# In-plane stress of Sc2Ge2Se2S3 (P3m1) as a function of biaxial strain in the (0001) plane

Goal: find the biaxial strain in the (0001) plane at which Sc2Ge2Se2S3 (P3m1) has an in-plane stress of −1.18 GPa, within 0.10 GPa. We use rVV10 calculations in VASP. The data set covers -1, -0.5, +0.5 and +1 % and no other settings.

We start at −0.5 %. This gives −0.60 GPa. So far the result is too high. We know that more stretching needs more tensile stress. This points to −1 %, which gives −1.22 GPa. That is within the tolerance. In total the search took two runs. The runs can be interpolated. This puts exactly −1.18 GPa at about −0.968 %.